This search looks among 13 crystals of three elements for one whose mean nearest-neighbour distance is 1.7516 Å within 0.0500 Å, calculating candidates one by one with r2SCAN in VASP 6.6.1. Each candidate's mean atomic mass, already known, appears in the table below.

| candidate | structure | mean atomic mass (u) |
|---|---|---|
| NaNbO2 | P6_3/mmc | 37 |
| GePb3Te4 | R3m | 151 |
| IrMoO5 | Amm2 | 53 |
| W3PN2 | R32 | 102 |
| SiGeO4 | I4_1md | 27 |
| Zr3NbN4 | I4/mmm | 53 |
| Pb2TeS | P4/mmm | 144 |
| LuBO3 | R-3c | 47 |
| FeCo2Se4 | C2/m | 70 |
| MgGeO2 | Pnma | 32 |
| HfCrC2 | P4/mmm | 64 |
| CoRu3Si8 | Pm-3m | 49 |
| ScAlO3 | R-3 | 24 |

Previous results for crystals of three elements suggest that their mean nearest-neighbour distance mostly rises with the mean atomic mass, being larger where the mean atomic mass is higher. This relation guided which candidates were tried.

The search starts with HfCrC2, for which the mean nearest-neighbour distance is 2.1976 Å. Since the result lies above the target, we turn to a crystal with a lower mean atomic mass, namely SiGeO4 (27 u), which yields 1.7852 Å. This crystal therefore meets the target of 1.7516 Å, which completes the search after two runs.